Selection from crystals that contain strontium by volume per atom

Among 10 crystals that contain strontium, a crystal with a volume per atom of 29.4 Å³, within 1.0 Å³, is sought. Each candidate is calculated in turn with PBE using VASP.

The mean atomic mass of each candidate is already known and is listed below.

```
candidate,mean atomic mass (u)
Ba2SrBiP (P4/mmm),120.4
SrHfSb6 (Cm),124.6
Sr2AsH (P4/mmm),62.8
BaSrCrBiS6 (F-43m),67.8
SrNiAuSn2 (P4/nmm),116.1
SrSnO3 (Imma),50.9
Sr4Ca3Ni3 (P6_3mc),64.7
SrCaMn2O6 (P4/mmm),33.4
Ba3SrBiSb (Pmmm),138.4
Sr2YSbO6 (I4/m),48.2
```

Among crystals that contain strontium, those with a higher mean atomic mass have mostly had a larger volume per atom in earlier results, and the search uses this as a guide. Candidate 1 is SrNiAuSn2, and the result is 23.0 Å³. With the result too low, the search turns to a higher mean atomic mass. Ba3SrBiSb, with 138.4 u, gives 44.1 Å³. Drawing a straight line through the two latest results gives a mean atomic mass of roughly 122.9 u. Among the candidates left, SrHfSb6 (124.6 u) is closest and gives 29.1 Å³. The result agrees with the target of 29.4 Å³ within the tolerance. The search ends with this crystal.